This section searches 12 crystals of three elements for a maximum zone-centre phonon frequency without LO shift of 775.91 cm⁻¹ within 30.00 cm⁻¹, calculating one candidate after another with PBE in VASP. Values of volume per atom for the candidates, from earlier calculations:

| candidate | structure | volume per atom (Å³) |
|---|---|---|
| ZnGa2Se4 | I-4 | 25.06 |
| CaCdF4 | P4/mmm | 13.91 |
| Pb4SeS3 | R-3m | 27.81 |
| ScRuGe2 | Heusler | 16.12 |
| CaHCl | P4/nmm | 17.99 |
| LiBSe2 | R3m | 18.52 |
| NaHF2 | R-3m | 12.40 |
| HfCoSi | half-Heusler | 16.12 |
| Fe2CoAu | Pmmm | 13.26 |
| Na3CuCl4 | P-43m | 27.28 |
| MgGeN2 | Pna2_1 | 12.06 |
| RbLuS2 | R-3m | 26.62 |

Earlier results for crystals of three elements show that those with a larger volume per atom mostly have a lower maximum zone-centre phonon frequency without LO shift. This guides the choice of the next candidate.

ZnGa2Se4 is calculated first. Its maximum zone-centre phonon frequency without LO shift is 240.81 cm⁻¹. The result falls short of the target. The next candidate has a smaller volume per atom: CaHCl (17.99 Å³), giving 1049.70 cm⁻¹. A linear estimate gives about 20.38 Å³ for the volume per atom required. Among the candidates not yet calculated, LiBSe2 is closest at 18.52 Å³. Its result is 762.41 cm⁻¹. With this result the crystal matches the target of 775.91 cm⁻¹ within the tolerance, and the search stops.